The biaxial strain in the (0001) plane at which the strain normal to the plane of Ga2Cu9Au (P3m1) equals -0.8 % within 0.2 % is sought. Calculations are carried out with PBE in GPAW 26.7.0. Calculations can be performed only at -1.6, -0.8, +0.8 and +1.6 %.

The first run is made at +1.6 % and gives -1.5 %. The value obtained so far is too low. Since a crystal that is stretched in a plane usually gets thinner across it, the next run is made with +0.8 %, which gives -0.7 %. At +0.8 %, the calculated value of -0.7 % is sufficiently close to the target, so no further runs are needed.